Calculations with PBEsol in VASP 6.6.1 were used to find at which strain along [100] under uniaxial stress the density of Ni3PtSi3Ge (Pm) came to 8.50 g/cm³, within 0.01 g/cm³. Only the settings -1, 0, +1 and +2 % were open to calculation.

The search began at 0 %, where the calculation gave 8.47 g/cm³.

It was known that stretching a crystal usually lowers its density. As the value was too low, -1 % was chosen next, and it gave 8.50 g/cm³. The result lay within the tolerance around the target of 8.50 g/cm³, so no further run was made.